The task is to find the biaxial strain in the (0001) plane at which the mean nearest-neighbour distance of LiGaSeS (P3m1) reaches 2.398 Å, within 0.001 Å. This is answered by calculations with PBE+D3(BJ) in GPAW 26.7.0. Calculations can be carried out only at the following settings: -2, -1, 0, +1 and +2 %.

At −1 %, the first calculation yields 2.401 Å.

The current value is too high. It is known that stretching a crystal usually moves its atoms apart, so the search continues with −2 %, which yields 2.397 Å. The target is thus met within the tolerance, and the search concludes after two runs.